Tuning the maximum atomic spin moment of MnAlFe2 (Heusler) through the biaxial strain in the (100) plane

The question was at which biaxial strain in the (100) plane the maximum atomic spin moment of MnAlFe2 (Heusler) reached 2.13 μB, within 0.01 μB. We answered it with PBEsol calculations in FLEUR MaX-R8.1. The available settings were -1, 0, +1 and +2 %. No others could be used.

At 0 %, the first run gave 2.10 μB. The result fell short. We needed a second point, so we ran at +2 %. The value was 2.17 μB. We drew a straight line through the last two results. It hit the target near +0.9 %. We ran the closest setting, +1 %, and got 2.13 μB. The result was close enough to the target of 2.13 μB. The search ended after three runs.